Which of these 13 crystals that contain cadmium has an effective hole mass of 0.553 mₑ, within 0.020 mₑ? The effective hole mass is calculated with LDA in VASP, one candidate at a time. Before these calculations, all structures had been relaxed with r2SCAN. Here is the band gap for each candidate, taken from earlier calculations.

| candidate | band gap (eV) |
|---|---|
| BeCd4Te3Se2 (Cm) | 0.4 |
| GaInCdS4 (Ama2) | 1.1 |
| ZnCd2Te3 (Pm) | 0.5 |
| Ba2CdGe2O7 (P-42_1m) | 2.8 |
| Ga2CdS4 (Ama2) | 0.9 |
| Cd8Te7Se (Pmm2) | 0.3 |
| MgCdSi2P4 (I-4) | 1.4 |
| ZnCd2Te2Se (Imm2) | 0.3 |
| CsCdBrCl2 (P4/mmm) | 1.0 |
| BeCdSeS (Pmm2) | 1.4 |
| ZnCd7Se8 (P3m1) | 0.4 |
| Cd6SeS5 (Cm) | 0.7 |
| Cd5Te4Se (I-4m2) | 0.3 |

Among crystals that contain cadmium, a larger band gap has mostly gone with a larger effective hole mass in earlier results, and the search uses that as a guide.

The search begins with Ba2CdGe2O7, at 2.918 mₑ. Since that is too high, we pick ZnCd2Te3, whose band gap is smaller at 0.5 eV. Its result is 0.138 mₑ. A linear estimate from the last two results points to a band gap of about 0.8 eV. The closest remaining candidate is Ga2CdS4, at 0.9 eV, and it gives 0.510 mₑ. A straight line through the last two results puts the target at a band gap of about 0.9 eV. Of the crystals left, CsCdBrCl2 comes nearest (1.0 eV) and gives 0.517 mₑ. The result is below the target, so the next candidate should have a larger band gap. GaInCdS4, with 1.1 eV, comes out at 0.561 mₑ. That matches the target of 0.553 mₑ, so the search ends here.